**Finding the share of O replaced by S that gives NbBO4 (I4_1/amd) a chosen formation energy**

Let us ask at what share of O replaced by S the formation energy of NbBO4 (I4_1/amd) equals -0.8305 eV/atom, allowing a tolerance of 0.0600 eV/atom. The answer comes from calculations with PBEsol, made in VASP. Only a discrete set of settings can be examined here, namely 0, 12.5, 87.5 and 100 %.

A first calculation at 12.5 % yields -2.2947 eV/atom. Too low, then. To learn which way the value moves, a second run is made at 100 %, yielding -0.6417 eV/atom. By a linear estimate from the two latest runs the target lies at about 90 %, so the next run is made at 87.5 %, the nearest setting available. It gives -0.7981 eV/atom. With this result inside the tolerance, the search is complete. It took three runs.